The aim is to find, among 10 elemental crystals, one with a Grüneisen parameter of 0.759, within 0.050. We calculate the Grüneisen parameter for one candidate at a time with PBE in Quantum ESPRESSO. From earlier calculations, the candidates have the following values of Debye temperature:

| candidate | elastic Debye temperature (K) |
|---|---|
| Cr (bcc) | 600.6 |
| W (bcc) | 368.2 |
| Mo (bcc) | 455.6 |
| Si (P6_3/mmc) | 626.0 |
| Mg (hcp) | 383.7 |
| C (diamond) | 2214.4 |
| Si (diamond) | 630.9 |
| Nb (bcc) | 226.7 |
| Pb (fcc) | 103.5 |
| Be (hcp) | 1483.0 |

For elemental crystals, earlier results point to a rule: a higher Debye temperature usually means a smaller Grüneisen parameter. That guides the choice of candidates. The search begins with Mg, at 1.538. Too high. We move to a higher Debye temperature and try Be (1483.0 K), which gives 1.160. The result is above the target, so the next candidate should have a higher Debye temperature. C, with 2214.4 K, comes out at 0.769. This is the crystal the search was after, found after three runs.